Goal: a density of 4.895 g/cm³ for ScAl2GaN4 (P4mm), within 0.006 g/cm³, by choice of strain along [100] under uniaxial stress. The runs are done with PBE in VASP. The choice of settings is limited to -3, -2, -1 and 0 %.

A first run at 0 % returns 4.821 g/cm³. So far the result is too low. We know that stretching a crystal usually lowers its density. This points to -1 % as the next setting, which gives 4.851 g/cm³. A straight line through the last two points hits the target at about -2.5 %. At -2 %, the closest available, we obtain 4.881 g/cm³. The last step went the right way but not far enough. The next run, at -3 %, gives 4.910 g/cm³. The settings -3 % and -2 % are neighbours, and the target of 4.895 g/cm³ lies between their results. Neither result is within the tolerance. The closest is -2 %, with 4.881 g/cm³. A straight line between the two results reaches the target at about -2.5 %.

The table below lists all runs described above, in the order in which they were made.

\begin{tabular}{lr}
\hline
strain (\%) & density (g/cm³) \\
\hline
0 & 4.821 \\
-1 & 4.851 \\
-2 & 4.881 \\
-3 & 4.910 \\
\hline
\end{tabular}